**Transverse speed of sound across crystals of space group I-42d: search for a target value**

Candidates come from a set of 14 crystals of space group I-42d, and SevenNet-0 calculations in SevenNet give the transverse speed of sound of each in turn until one reaches 2.45 km/s, within 0.05 km/s.

The following table gives the mean atomic mass of the candidates, known before the search.

| candidate | mean atomic mass (u) |
|---|---|
| GaBAs2 | 57.6 |
| GaInAs2 | 83.6 |
| MgGeAs2 | 61.7 |
| Ga2GeS | 61.0 |
| Al2GeSe | 51.4 |
| MnCdSe2 | 81.3 |
| GaAlAs2 | 61.6 |
| MnCdS2 | 57.9 |
| LiGaS2 | 35.2 |
| Si2PbN4 | 45.6 |
| LiGaSe2 | 58.7 |
| MgSiN2 | 20.1 |
| CdSiP2 | 50.6 |
| CdGeP2 | 61.7 |

For crystals of space group I-42d, earlier results indicate that the mean atomic mass and the transverse speed of sound mostly move in opposite directions. The search therefore picks candidates by their mean atomic mass.

The search begins with Si2PbN4. Its transverse speed of sound comes out at 3.02 km/s.

To bring the result down toward the target, we choose a higher mean atomic mass: GaBAs2 with 57.6 u, giving 2.46 km/s.

This crystal is the one the search looks for, so the search ends here.